This section describes how I searched for the biaxial strain in the (0001) plane at which the electronic permittivity of MoSe2 (P6_3/mmc) equals 14.37 within 0.01, with calculations at the PBE+D3(BJ) level in VASP 6.6.1. Only 0, +0.5, +1 and +1.5 % can be used as settings.

I started at +1.5 %, which gives 14.55. First run: an extreme setting, and the value is too high. There is nothing further out in that direction, so the search moves the other way. +0.5 % gives 14.42.

A straight line through the last two runs reaches the target at about +0.12 %. The nearest available setting is 0 %, which gives 14.37. The value is within the tolerance, so the search was complete after three runs.

The following table gives the complete sequence of runs described above.

| strain (%) | electronic relative permittivity |
|---|---|
| 1.5 | 14.55 |
| 0.5 | 14.42 |
| 0 | 14.37 |